**Finding the pressure that gives ZnCdSn2O4 (P4mm) a desired mean nearest-neighbour distance**

Using SevenNet 0.13.0 with SevenNet-0+D3(BJ), we looked for the pressure at which ZnCdSn2O4 (P4mm) attains a mean nearest-neighbour distance of 2.1703 Å, accepting results within 0.0008 Å. Runs are available at 0, 1.5, 3 and 6 GPa and at no other settings.

Beginning at 0 GPa, we find 2.1741 Å.

The value so far is too high. Since pressure usually brings the atoms closer together, the next run moved to 1.5 GPa, which gave 2.1698 Å.

The result falls within the tolerance, so this setting is the one we keep.

For exactly 2.1703 Å, interpolating between the runs gives a setting of about 1.33 GPa.